Among 9 crystals of three elements, one with an elastic constant C11 of 211.7 GPa (tolerance 10.0 GPa) is sought. Each candidate is calculated separately, LDA in Quantum ESPRESSO.

The candidates and their volumes per atom, as found in earlier calculations, are as follows.

| candidate | structure | volume per atom (Å³) |
|---|---|---|
| ZrHfSe4 | P-3m1 | 23.4 |
| ScInN2 | R-3m | 11.5 |
| ZrSiO4 | I4_1/amd | 10.7 |
| ScInO3 | P6_3/mmc | 12.3 |
| TiAlCu2 | Heusler | 12.8 |
| Al2PN | R-3m | 11.6 |
| PtRhSi | half-Heusler | 14.3 |
| MgBe2As2 | P-3m1 | 15.3 |
| MgNi3Si | Pm-3m | 14.0 |

For crystals of three elements, earlier results link volume per atom and elastic constant C11: where the volume per atom is larger, the elastic constant C11 is mostly lower. This sets the order of the search.

ZrHfSe4 is calculated first and gives 115.3 GPa. To bring the value up, MgBe2As2 is chosen for its smaller volume per atom (15.3 Å³). Result: 182.1 GPa. A straight line through the last two results puts the target at a volume per atom of about 11.7 Å³. Nearest remaining: Al2PN (11.6 Å³), which gives 205.4 GPa. This crystal matches the target within the tolerance, which ends the search after three runs.